Search over biaxial strain in the (001) plane for a given band gap of AlB5P3N3 (Cm)

Using CP2K with LDA, a series of runs is made to locate the biaxial strain in the (001) plane at which the band gap of AlB5P3N3 (Cm) matches 0.421 eV to within 0.020 eV. Prior to these calculations, all structures had been relaxed using PBE+D3(BJ). The available runs are restricted to -2.4, -1.6, -0.8 and 0 %.

Starting at 0 % yields 0.464 eV.

Next is -1.6 %, which gives 0.272 eV. It was chosen because the first run, at an extreme of the range, gave a value above the target, so only one side of the range was left to search.

The target therefore lies between the results at -1.6 % and 0 %, so the next run is at -0.8 %, between the two. It gives 0.371 eV.

Between the adjacent settings -0.8 % and 0 % the result crosses 0.421 eV, but neither result is within tolerance, so no available setting qualifies. The closest is 0 % (0.464 eV). Interpolating linearly between them gives an estimate of about -0.37 %.

The runs described above are listed in the table below in the order in which they were carried out.

```
strain (%)  band gap (eV)
0                   0.464
-1.6                0.272
-0.8                0.371
```